## Strain along [100] under uniaxial stress as a means of setting the mean nearest-neighbour distance of ZrHf2TiSi4 (Pm)

Using VASP with r2SCAN, we determine the strain along [100] under uniaxial stress at which the mean nearest-neighbour distance of ZrHf2TiSi4 (Pm) comes to 2.521 Å, allowing a tolerance of 0.002 Å. Runs are limited to -4.5, -3, -1.5 and 0 %, and no intermediate settings are available.

The first run, at 0 %, gives 2.556 Å. Physically, stretching a crystal usually moves its atoms apart. As the value so far is too high, the next run was made with -3 %, which yields 2.534 Å. A straight line through the last two runs reaches the target at about -4.8 %. The nearest available setting is -4.5 %, which gives 2.521 Å. The result is within the tolerance of the target value, so no further runs are needed.